Among 9 films that contain arsenic, the goal is an electron affinity of 3.942 eV, within 0.040 eV. Candidates are calculated individually with revPBE using SIESTA 5.4.2. Before these calculations, the structures had been relaxed with a different method, PBEsol.

Here is the band gap for each candidate, taken from earlier calculations:

| candidate | crystal structure | film | band gap (eV) |
|---|---|---|---|
| InAs(110) | zinc blende | 12.9 Å | 0.79 |
| Ga3SbAs2(010) | Imm2 | 12.3 Å | 0.68 |
| In2AsN(11-20) | P3m1 | 7.7 Å | 0.49 |
| MgSnAs2(11-20) | R3m | 8.6 Å | 0.69 |
| Tl3AsSe3(11-20) | R3m | 9.7 Å | 1.18 |
| AlGaInAs3(010) | Cm | 8.2 Å | 1.21 |
| Al2GaIn3As3P3(010) | Cm | 6.1 Å | 0.52 |
| NaLiAsPN4(100) | I-4 | 9.9 Å | 1.29 |
| AlAs(10-10) | wurtzite | 13.9 Å | 1.56 |

To choose the next candidate, it helps that for films that contain arsenic a larger band gap has mostly gone with a smaller electron affinity in earlier results. For the first calculation I took Tl3AsSe3(11-20). The result is 3.231 eV. That falls short, so the next candidate is MgSnAs2(11-20), with a smaller band gap of 0.69 eV. Its result is 4.286 eV. A straight line through the last two results puts the target at a band gap of about 0.85 eV. Of the remaining candidates, InAs(110) is closest, at 0.79 eV, and it gives 3.921 eV. This crystal matches the target within tolerance, which ends the search.